Which of 12 crystals that contain gallium reaches a band gap of 1.62 eV, within 0.07 eV? To answer this, I computed the band gap of one candidate at a time with PBEsol in GPAW. The crystal structures were relaxed beforehand with PBE.

I list below the mean atomic mass of each candidate, which is known in advance.

```json
[
  {"candidate": "AlGaIn4As5P", "structure": "Cm", "mean atomic mass (u)": 80.13},
  {"candidate": "Ga4InP5", "structure": "Imm2", "mean atomic mass (u)": 54.86},
  {"candidate": "Ga2InAs2P", "structure": "P3m1", "mean atomic mass (u)": 72.51},
  {"candidate": "Sc2Ga2SiO8", "structure": "C2/m", "mean atomic mass (u)": 29.65},
  {"candidate": "AlGa3SbN3", "structure": "P3m1", "mean atomic mass (u)": 49.99},
  {"candidate": "AlGaIn2N4", "structure": "Fmm2", "mean atomic mass (u)": 47.80},
  {"candidate": "GaIn2P3", "structure": "P3m1", "mean atomic mass (u)": 65.38},
  {"candidate": "Ga3Sb2P", "structure": "C222", "mean atomic mass (u)": 80.61},
  {"candidate": "Li4GaTl3Se8", "structure": "R3m", "mean atomic mass (u)": 83.90},
  {"candidate": "AlGaSbN", "structure": "Pmc2_1", "mean atomic mass (u)": 58.12},
  {"candidate": "GaInO3", "structure": "C2/m", "mean atomic mass (u)": 46.51},
  {"candidate": "Al2Ga2As3P", "structure": "Cm", "mean atomic mass (u)": 56.14}
]
```

Within crystals that contain gallium, earlier calculations show that the band gap mostly moves against the mean atomic mass, such that a higher mean atomic mass means a smaller band gap. The search followed this trend.

The first candidate was Ga3Sb2P, for which I obtained a band gap of 0.00 eV. The result lies below the target, which calls for a lower mean atomic mass. I took AlGa3SbN3, at 49.99 u, and its calculation gave 0.00 eV. This is too low, so I turned to a crystal with a lower mean atomic mass: Sc2Ga2SiO8, whose mean atomic mass is 29.65 u. It gave 2.96 eV. This is too high, so I turned to a crystal with a higher mean atomic mass: AlGaIn2N4, whose mean atomic mass is 47.80 u. It gave 0.71 eV. A linear estimate from the last two results places the target near a mean atomic mass of 40.46 u. The nearest remaining candidate is GaInO3, with 46.51 u, which gave 1.35 eV. The search did not yield a crystal with the target value of 1.62 eV. From the trend in my results and the rule I followed, the mean atomic mass of such a crystal should lie between 29.65 u and 46.51 u, but no candidate that I have not yet computed falls there. The closest was GaInO3, with 1.35 eV.